At which share of Y replaced by La does the transverse speed of sound of YAs (rock salt) come to 2.91 km/s, within 0.03 km/s? The following runs with PBEsol in VASP settle this. In this workflow the setting can take the values 0, 25, 75 and 100 % and nothing in between.

We start at 0 % and obtain 3.10 km/s. With the first result too high and the first setting already at the edge of the range, there is only one direction left to search. Running 25 % next gives 2.93 km/s. This meets the target within the tolerance, and the search is complete after two runs.